# Search among crystals that contain arsenic for a set density

There are 15 crystals that contain arsenic. We need one with a density of 5.6 g/cm³ within 0.1 g/cm³. Each candidate is run separately with LDA in CP2K. The search starts from the known mean atomic mass of each crystal, listed here.

\begin{tabular}{lr}
\hline
candidate & mean atomic mass (u) \\
\hline
Ga4As3P (Pc) & 67 \\
InAs (P4/nmm) & 95 \\
As4Te4SeS (P2/m) & 92 \\
GaIn4As5 (Imm2) & 90 \\
In4CdAs4S (R3m) & 90 \\
Al2GaAsP2 (P3m1) & 43 \\
Ga4AsN3 (Cm) & 49 \\
Ga3AlAs4 (Amm2) & 67 \\
Ga4As2PN (Pmm2) & 59 \\
Ga3BAs4 (P3m1) & 65 \\
AlGaAsP (I2\_12\_12\_1) & 51 \\
AlInAs2 (P-4m2) & 73 \\
Sc4AsP3 (Pm-3m) & 43 \\
Zn3As2 (P4\_2/nmc) & 69 \\
AlB3As2N6 (P3m1) & 24 \\
\hline
\end{tabular}

Earlier results for crystals that contain arsenic show that a higher mean atomic mass mostly goes with a higher density. This guides the choice. Run 1 is Sc4AsP3. The density comes out at 4.0 g/cm³. Too low. Next is a crystal with a higher mean atomic mass: AlInAs2, at 73 u. It gives 4.9 g/cm³. Too low. We choose GaIn4As5, with a higher mean atomic mass of 90 u. It gives 5.7 g/cm³. This crystal fits the target 5.6 g/cm³. The search ends here, after three runs.